The aim was to find the pressure that brings the lattice parameter a of CdHgTeS (R3m) to 4.368 Å, within a tolerance of 0.002 Å, on the basis of PBEsol calculations carried out in the unnamed plane-wave code. Runs can be carried out only at 0, 0.5, 1 and 1.5 GPa, with no intermediate settings.

Starting at 1.5 GPa, we obtain 4.322 Å. So far the value is too low. It is known that pressure usually shortens the lattice parameters, and the search therefore continues with 1 GPa, for which we obtain 4.337 Å. A straight line through the last two runs reaches the target at about -0.03 GPa. The nearest available setting is 0 GPa, which gives 4.368 Å. This value is within the tolerance, so the search ends after three runs.